The aim is to find which of 13 crystals of space group R-3c has a mean nearest-neighbour distance of 2.7440 Å, within 0.0300 Å. The mean nearest-neighbour distance is calculated for one candidate at a time with PBEsol in Quantum ESPRESSO. The candidates and their known mean atomic mass are as follows.

```
candidate	mean atomic mass (u)
LaAgO3	59
Au2Br3	127
Ca4PdO6	33
LaAlSe3	81
TaCuO3	58
CdTiO3	42
Ba4ZrO6	67
Na2Sb4O11	42
TiBiO3	61
MnCO3	23
CrF3	27
LaInO3	60
In2O3	56
```

To steer the search, the trend from earlier results for crystals of space group R-3c is used. Where the mean atomic mass is higher, the mean nearest-neighbour distance is mostly larger as well.

1. For the first candidate, TiBiO3, the mean nearest-neighbour distance comes out as 2.0851 Å.
2. Below target. Next is Au2Br3, chosen for its higher mean atomic mass (127 u), with the result 2.7324 Å.

This crystal is the one that was looked for, and the search ends here.